This search looked for the biaxial strain in the (110) plane that gave ScTaSi2O8 (I-4m2) a minimum direct gap of 5.275 eV, within 0.005 eV. The minimum direct gap was calculated with r2SCANh, using VASP 6.6.1. The atomic positions and cell shapes came from an earlier relaxation with PBEsol. For this question, the available settings were -0.75, 0, +0.75 and +1.5 %, and each run used one of these values.

A first run was made at −0.75 %. It gave 5.378 eV.

Since the first run had been at the end of the available settings and its value was too high, the remaining candidates all lay on one side. Running +0.75 % next gave 5.318 eV.

The last two runs, joined by a straight line, pointed to about +1.82 %. Since the nearest available setting was +1.5 %, the run was made there. It gave 5.272 eV.

At +1.5 % the value was 5.272 eV, which met the target. The search took three runs.